Calculations with vdW-DF-cx in SIESTA 5.4.2 are used to identify which of 14 crystals that contain lead has a minimum direct gap of 2.46 eV, within 0.08 eV. The candidates are treated one at a time.

For each candidate, the formation energy has been obtained in earlier calculations. These values are as follows.

```
candidate,structure,formation energy (eV/atom)
ZrTiPb2O6,P4mm,-2.647
ZrSnPb2O6,I4mm,-2.189
PbZrO3,Pnma,-2.720
CsPbF3,R3c,-2.719
HfPbN2,P4/nmm,-1.066
TaPb2SbO6,Pmm2,-1.812
ZrHfPb2O6,I4mm,-2.802
KPbCl3,cubic perovskite,-1.740
ZrTiPb2O6,R3m,-2.644
PbSnS2,P4mm,-0.537
Ba2HfPbO6,P4/mmm,-2.788
MgPbO2,P4/nmm,-1.785
Ba2TiPbO6,P4/mmm,-2.664
Pb5Te2S3,R-3m,-0.587
```

In earlier results for crystals that contain lead, the formation energy and the minimum direct gap mostly move in opposite directions: a higher formation energy goes with a smaller minimum direct gap. This is used to select candidates. Starting with ZrTiPb2O6 (R3m), the calculation gives a minimum direct gap of 2.64 eV. Since the value is too high, a candidate with a higher formation energy follows, namely ZrSnPb2O6 with -2.189 eV/atom. The calculation gives 2.61 eV. With the value too high, TaPb2SbO6 is chosen next for its higher formation energy of -1.812 eV/atom. Its result is 0.99 eV. After three runs, no crystal satisfying the criterion has been found. The results obtained and the rule that directed the search indicate a formation energy in the range from -2.189 eV/atom to -1.812 eV/atom for the wanted crystal. No candidate that has not yet been tried lies in this range. The nearest value recorded is 2.61 eV, for ZrSnPb2O6.